Finding the pressure at which Zr3TiSe2O6 (Pm) reaches a chosen mean nearest-neighbour distance

The aim is a mean nearest-neighbour distance of 2.094 Å for Zr3TiSe2O6 (Pm), within 0.001 Å, by changing the pressure. Each setting was calculated with r2SCAN, using VASP. Keep in mind that we can only run the calculations at 0, 3, 6 and 12 GPa, so the answer has to be one of those settings.

I started at 0 GPa, which gives 2.103 Å. The current result is too high, and pressure usually brings the atoms closer together. Putting those two together, the next setting to try was 3 GPa. It gave 2.098 Å. Drawing a straight line through the last two results puts the target at roughly 5.4 GPa. The closest setting I could use is 6 GPa, and it gives 2.094 Å. This is close enough to the target of 2.094 Å, and the search ends after three runs.

So you can follow the steps, I have put all the runs in a table in the order they were made.

```
pressure (GPa)  mean nearest-neighbour distance (Å)
0                                             2.103
3                                             2.098
6                                             2.094
```